Calculations with PBEsol in the unnamed code are used to find a suitable biaxial strain in the (001) plane for Pd (fcc). The target is a density of states near the Fermi level of 2.014 states/eV per atom. The tolerance is 0.005 states/eV per atom. Only the settings -3, -2, -1 and 0 % are available for runs.

The first run is at 0 %. It gives 2.120 states/eV per atom.
With -2 %, the second run gives 2.068 states/eV per atom. It is chosen because the first run, made at the end of the range, gave a value that is too high. Only one side of the range was left to search.
The direction was right, but the step was too small. A run at -3 %, further along, follows. The result is 2.014 states/eV per atom.
The target of 2.014 states/eV per atom is reached within the tolerance. The search stops after three runs.

The runs described above are listed below in chronological order.

| strain (%) | DOS within 0.2 eV of the Fermi level (states/eV per atom) |
|---|---|
| 0 | 2.120 |
| -2 | 2.068 |
| -3 | 2.014 |